Here the search runs over 9 crystals of space group C2/m. The aim is a formation energy of -2.5934 eV/atom, within 0.0900 eV/atom, and each candidate is calculated separately with PBEsol in Quantum ESPRESSO. The table below lists the mean nearest-neighbour distance of each candidate, as known from earlier calculations.

\begin{tabular}{lr}
\hline
candidate & mean nearest-neighbour distance (Å) \\
\hline
TiO2 & 1.8507 \\
LiVS2 & 2.4084 \\
NbAs2 & 2.6000 \\
TiNb2VSe8 & 2.5035 \\
Y2SiGeO7 & 1.7879 \\
Ca2HfPtO6 & 2.0941 \\
Ta3NbC4 & 2.2169 \\
Ca2ScRuO6 & 2.0279 \\
Y2Sc3N5 & 2.2627 \\
\hline
\end{tabular}

Within crystals of space group C2/m, earlier results show a larger mean nearest-neighbour distance mostly paired with a higher formation energy, and this is what guides the choice here.

The search starts with TiO2. Its formation energy is -3.1554 eV/atom.

To bring the value up, we move to a larger mean nearest-neighbour distance and take Ca2ScRuO6, at 2.0279 Å. The calculation gives -2.5688 eV/atom.

This crystal is therefore the one we were looking for.